## Choice of biaxial strain in the (001) plane for a target mean nearest-neighbour distance of Sc4InN5 (C2/m)

Target: a mean nearest-neighbour distance of 2.2095 Å for Sc4InN5 (C2/m), within 0.0010 Å. The biaxial strain in the (001) plane is varied, and each run is calculated with PET-MAD-S 1.6 in UPET 0.3.1. Runs can be made at -1.6, -0.8, 0, +0.8 and +1.6 % and at no other settings.

We start at -0.8 % and obtain 2.2180 Å.
The value so far is too high. Since stretching a crystal usually moves its atoms apart, the next setting is -1.6 %, which gives 2.2097 Å.
This lies within the tolerance, and the search is complete.